Calculations with r2SCAN in GPAW are made one candidate at a time, to find which of 12 crystals of space group P3m1 that contain tellurium has a band gap of 0.34 eV, within 0.05 eV. Before these calculations, the crystal structures had been relaxed with PBEsol. Each candidate comes with a known mean atomic mass, shown in the following table.

```
candidate   mean atomic mass (u)
MgPbTeSe                     110
CdHg7Te2S6                   123
AlAgTe2                       98
Mg6TeSe3S2                    48
Zn4TeSeS2                     67
MnCdTe2                      106
Cd6TeSe3S2                    92
MgHg2Te3                     135
CuSbTe2                      110
BeCd2Te2Se                    95
Hg2TeSe                      152
Cd4Te2SeS                    102
```

Previous results offer a hint for crystals of space group P3m1 that contain tellurium: where the mean atomic mass is higher, the band gap is mostly smaller.

The first candidate is AlAgTe2, and its band gap comes out as 0.00 eV.

To bring the value up, a crystal with a lower mean atomic mass is chosen: Cd6TeSe3S2, at 92 u. It gives 0.30 eV.

This crystal fits, and the search ends here.